Search among films with (010) faces for a target electron affinity

Target: an electron affinity of 3.5 eV, within 0.1 eV. Candidates: 10 films with (010) faces. Each is calculated with WC in SIESTA 5.4.2, one at a time. All structures had first been relaxed using PBEsol.

The band gap of each candidate is known from earlier calculations:

| candidate | crystal structure | film | band gap (eV) |
|---|---|---|---|
| Si4GeSn(010) | Cm | 8.0 Å, H-capped | 1.2 |
| La2ScInO6(010) | P2_1/c | 8.8 Å | 2.9 |
| LaYO3(010) | P2_1/m | 3.8 Å | 3.7 |
| ZnCd3Se3S(010) | Cm | 4.2 Å | 2.6 |
| Ga2Se3(010) | – | 12 Å, Se at the surface | 1.3 |
| CdSbS2Br(010) | C2/m | 5.9 Å | 1.0 |
| LaLuY2O6(010) | – | 8 Å, Lu at the surface | 2.9 |
| Li4SiGeO6(010) | Cm | 9.5 Å | 4.2 |
| In3SbAsP(010) | Cm | 6.5 Å | 0.4 |
| TiGeO4(010) | Cmmm | 6.4 Å | 1.8 |

Earlier data on films with (010) faces show a trend. A larger band gap mostly comes with a smaller electron affinity.

The search begins with Ga2Se3(010). The calculated electron affinity is 3.9 eV. Too high. Next is TiGeO4(010), whose band gap is larger at 1.8 eV. The result is 6.1 eV. The result for TiGeO4(010) moved away from the target, against the rule of thumb. The band gap is not all that counts. The search continues. To bring the value down, a crystal with a larger band gap is chosen. This is LaYO3(010) (3.7 eV), which gives 0.7 eV. A linear estimate from the last two results gives a band gap of about 2.7 eV. The closest remaining candidate is ZnCd3Se3S(010) (2.6 eV), which gives 3.4 eV. This crystal matches the target. No further candidates are needed.